We seek, among 11 crystals that contain zinc, a crystal with a volume per atom of 13.59 Å³ to within 0.60 Å³. Each candidate is calculated in turn with PBE+D3(BJ), using CP2K.

What is known in advance is the mean atomic mass of each candidate, set out below.

| candidate | structure | mean atomic mass (u) |
|---|---|---|
| ZnSnAs2 | I-42d | 83.48 |
| Zn3CdTe2S2 | Cmm2 | 78.48 |
| Zn2BiBr | R3m | 104.91 |
| ZnAgN | P6_3/mmc | 62.42 |
| ZnGeN2 | R3m | 41.51 |
| Zn4Te3Se | P-43m | 90.41 |
| Zn4CdTe2S3 | R3m | 72.53 |
| ZnHgPI | P3m1 | 105.96 |
| ZnO | zinc blende | 40.69 |
| ZnSe | P6_422 | 72.18 |
| ZnSiN2 | P-6m2 | 30.37 |

Previous calculations on crystals that contain zinc indicate that the volume per atom is mostly larger where the mean atomic mass is higher. This relation, limited to crystals that contain zinc, is used to choose the next candidate.

Taking Zn4Te3Se as the first candidate, we obtain a volume per atom of 27.06 Å³. This is too high, so a crystal with a lower mean atomic mass comes next: ZnGeN2, whose mean atomic mass is 41.51 u. It gives 11.84 Å³. The value is below the target, and the next candidate is therefore ZnAgN, whose mean atomic mass of 62.42 u is higher. Its result is 13.46 Å³. That agrees with 13.59 Å³ within the tolerance, so this crystal is the one we were looking for.